I want to know at what share of S replaced by Se the maximum zone-centre vibration frequency of PbS (rock salt) comes to 110.77 cm⁻¹, within 1.00 cm⁻¹, and I determine this from PBE calculations run in VASP 6.6.1. My runs are limited to 0, 25, 50, 75 and 100 %.

At 75 % the result is 87.70 cm⁻¹. Too low. A single run gives no direction, so I added a run at 100 % and got 81.61 cm⁻¹. The change went the wrong way, so the next setting is 50 %, on the opposite side. It yields 94.98 cm⁻¹. Closer, but still short of the target. Going further, to 0 %, gives 111.12 cm⁻¹. This value is acceptable, and I stopped the search. By interpolation, the setting for exactly 110.77 cm⁻¹ is close to 1.1 %.